Matching a wanted band gap within crystals of space group Pmn2_1

Out of 9 crystals of space group Pmn2_1, which has a band gap of 2.7 eV, within 0.1 eV? I computed candidates one after another with G0W0@PBE in VASP. The structures were relaxed with PBE beforehand. Candidates and their known mean atomic mass:

```
candidate  mean atomic mass (u)
Ga2SeS                    62.62
SnSiO4                    35.13
Al3AsP2                   36.30
InHO2                     36.96
ZrGeO4                    37.98
YHO2                      30.48
GaAlN2                    31.18
RuAsP                     68.99
GaInP2                    61.62
```

Earlier results for crystals of space group Pmn2_1 show that a higher mean atomic mass mostly goes with a smaller band gap, which guides the choice here.

The first candidate is RuAsP, with a band gap of 0.8 eV. Too low. A lower mean atomic mass should help, so the next candidate is GaInP2, with a mean atomic mass of 61.62 u. It gives 1.4 eV. As the value fell short of the target, ZrGeO4, whose mean atomic mass is lower at 37.98 u, was calculated next and gave 3.4 eV. Short answer: no hit. If the results so far and the search rule hold, the wanted crystal should have its mean atomic mass between 37.98 u and 61.62 u, and the untried candidates all lie outside that range. Closest result: ZrGeO4 with 3.4 eV.